Our question concerns LaNbO4 (C2/c): which biaxial strain in the (010) plane yields a density of 5.690 g/cm³ within 0.006 g/cm³? We proceed by running MACE-MPA-0 calculations in MACE. Since calculations could be done at -1, -0.5, 0, +0.5 and +1 % only, the question must be answered among these values.

Starting at 0 %, we find 5.678 g/cm³. With the value too low, the relevant fact is that stretching a crystal usually lowers its density. Accordingly the next run uses -1 %, giving 5.742 g/cm³. The target lies between the results at -1 % and 0 %, so the next run is at -0.5 %, between the two. It gives 5.710 g/cm³. The target of 5.690 g/cm³ lies between the results for -0.5 % and 0 %, which are neighbouring settings, but neither result is within the tolerance. The closer of the two is 0 %, at 5.678 g/cm³. A straight line between them would reach the target at about -0.19 %.